Using SIESTA 5.4.2 with vdW-DF-cx, runs for Ag6AuPd (P4/mmm) at different values of biaxial strain in the (001) plane are made until the density comes within 0.01 g/cm³ of 11.88 g/cm³. Available settings for the runs: -2.4, -1.6, -0.8 and 0 %, and no others.

At −2.4 %, the first calculation returns 11.94 g/cm³. Because stretching a crystal usually lowers its density, a value that is too high means stepping toward −1.6 %. Result: 11.89 g/cm³. That is within tolerance, so the search stops here.